Searching crystals of space group I4_1/amd for a target band gap

To find a crystal among 10 crystals of space group I4_1/amd with a band gap of 1.77 eV to within 0.10 eV, sequential LAK calculations were carried out in VASP 6.6.1. The geometries were taken from an earlier relaxation with PBE.

The previously known mean atomic mass of the candidates is tabulated below.

```json
[
  {"candidate": "SrSi2", "mean atomic mass (u)": 48},
  {"candidate": "Mo2P", "mean atomic mass (u)": 74},
  {"candidate": "HfSiO4", "mean atomic mass (u)": 45},
  {"candidate": "SnO2", "mean atomic mass (u)": 50},
  {"candidate": "GaAlN2", "mean atomic mass (u)": 31},
  {"candidate": "NaLaO2", "mean atomic mass (u)": 48},
  {"candidate": "YGaN2", "mean atomic mass (u)": 47},
  {"candidate": "GdVO4", "mean atomic mass (u)": 45},
  {"candidate": "InAlN2", "mean atomic mass (u)": 42},
  {"candidate": "YInN2", "mean atomic mass (u)": 58}
]
```

The selection relied on a trend observed earlier for crystals of space group I4_1/amd: where the mean atomic mass was higher, the band gap was mostly smaller. For YGaN2, calculated first, the band gap came out as 2.31 eV. This result was too high, so a crystal with a higher mean atomic mass was taken next: SnO2, with 50 u, gave 2.08 eV. A linear estimate based on the last two results gave a mean atomic mass of about 54 u. The candidate YInN2, with 58 u, was closest and resulted in 1.82 eV. This value fell within the tolerance, so the crystal was accepted and the search was concluded.